The strain normal to the plane of WMo3Se3S5 (Cm) is to be brought to -0.278 %, within 0.050 %. The required biaxial strain in the (100) plane is found by runs with PBE+D3(BJ), done in the unnamed code. Calculations can be carried out at -1.5, -0.75, +0.75 and +1.5 %, and at no other settings.

A first run at -1.5 % gives 0.552 %. The present value is too high. The side to search is set by a known relation: a crystal that is stretched in a plane usually gets thinner across it. Accordingly -0.75 % is used. It yields 0.277 %. A straight line through the last two results points to about +0.76 %. The closest available setting, +0.75 %, gives -0.267 %. The run at +0.75 % gives -0.267 %. The target is met. The search took three runs.